At which strain along [0001] under uniaxial stress does the mean nearest-neighbour distance of HfN (NiAs type) come to 2.308 Å, within 0.001 Å? We answer this with revPBE calculations in GPAW. Calculations are available only at 0, +1.2, +2.4 and +3.6 %.

We begin at +1.2 %, which gives 2.294 Å.

The value so far is too low. Since stretching a crystal usually moves its atoms apart, the next run used +2.4 %, which gave 2.301 Å.

Drawing a straight line through the last two results gives about +3.6 % for the target. At +3.6 %, the nearest setting available, the result is 2.308 Å.

With this, the search for 2.308 Å is complete after three runs.